### The maximum zone-centre phonon frequency without LO shift of VN (NiAs type) as a function of biaxial strain in the (0001) plane, with a search for a target value

At which biaxial strain in the (0001) plane does the maximum zone-centre phonon frequency without LO shift of VN (NiAs type) reach 629 cm⁻¹, within 1 cm⁻¹? I answer this with r2SCAN calculations in VASP. My calculations cover -3, -2, -1 and 0 % and nothing else.

The run at −2 % comes first and gives 618 cm⁻¹.

That is too low, and from one run I cannot tell which way to go, so I make a second run at 0 %. It gives 600 cm⁻¹.

The last two runs, joined by a straight line, point to about −3.2 %. I take −3 % as the nearest setting and obtain 628 cm⁻¹.

This result is within the tolerance, which ends the search after three runs.

The following table gives every run from the steps above, listed in the order I ran them.

| strain (%) | max. phonon at Γ, no LO shift (cm⁻¹) |
|---|---|
| −2 | 618 |
| 0 | 600 |
| −3 | 628 |